Biaxial strain in the (100) plane as a route to a target minimum direct gap in MgZnCd2O4 (Pm)

Task: find the biaxial strain in the (100) plane that gives MgZnCd2O4 (Pm) a minimum direct gap of 0.51 eV, within 0.01 eV. The answer comes from PBEsol calculations done in VASP. The search is limited to the settings -1.6, -0.8, 0, +0.8 and +1.6 %, since runs are possible there and nowhere else.

At 0 %, the first value is 0.49 eV. This is below the target, and one run cannot tell which way to move. A second run at -1.6 % gives 0.45 eV.

By a linear estimate from the last two runs, the target lies at about +0.80 %. The next run uses the nearest setting, +0.8 %, and gives 0.51 eV. This result is close enough to the target, so no further run is needed.